This search goes through 10 crystals that contain titanium to find one with a mean nearest-neighbour distance of 2.74 Å, within 0.02 Å. The mean nearest-neighbour distance is calculated for one candidate at a time, using PBEsol in Quantum ESPRESSO. The table below gives the mean atomic mass of each candidate, which is known beforehand.

| candidate | mean atomic mass (u) |
|---|---|
| Ti3VSi8 (Pmm2) | 34.9 |
| TiMoCN (Pm) | 42.5 |
| TiSnN2 (R-3m) | 48.6 |
| Na2TiWO6 (P4/mmm) | 37.4 |
| ScTiN2 (P4/mmm) | 30.2 |
| TiAl2B6 (R-3m) | 18.5 |
| Hf5TiN6 (P4/mmm) | 85.4 |
| TiTaPb2O6 (Fm-3m) | 73.9 |
| TiHgPd2 (Heusler) | 115.3 |
| TiAlW (P-6m2) | 86.2 |

In earlier results for crystals that contain titanium, the crystals with a larger mean nearest-neighbour distance were mostly the ones with a higher mean atomic mass, so we use the mean atomic mass to guide the search.

1. Starting with TiTaPb2O6, we get 2.15 Å.
2. That is too low. The next candidate, TiHgPd2, has a higher mean atomic mass (115.3 u) and gives 2.75 Å.

So this crystal matches within the tolerance, and the search stops here.